The question is which of 9 crystals of space group C2/m that contain oxygen reaches a maximum atomic spin moment of 0.825 μB within 0.100 μB. Each candidate gets its own r2SCAN calculation in VASP. Before these calculations I relaxed the structures with PBE. For reference, here is the density of states near the Fermi level of every candidate from earlier calculations.

| candidate | DOS within 0.2 eV of the Fermi level (states/eV per atom) |
|---|---|
| Al2FeRuO6 | 0.46 |
| FeRuBi2O6 | 0.36 |
| Cr2AuRuO4 | 0.30 |
| FeRuSb2O6 | 0.34 |
| Sr2HfRuO6 | 0.28 |
| LuAg2RuO4 | 0.25 |
| Sc2CoRuO6 | 0.35 |
| Cr2FeAuO4 | 0.28 |
| La2AlRuO6 | 0.18 |

I rely on a trend seen in earlier results for crystals of space group C2/m that contain oxygen: those with a higher density of states near the Fermi level mostly have a larger maximum atomic spin moment.

1. The first run, on FeRuSb2O6, gives 3.878 μB.
2. Too high, so I move to a lower density of states near the Fermi level and pick La2AlRuO6 (0.18 states/eV per atom). The result is 0.803 μB.

This is the crystal I was looking for.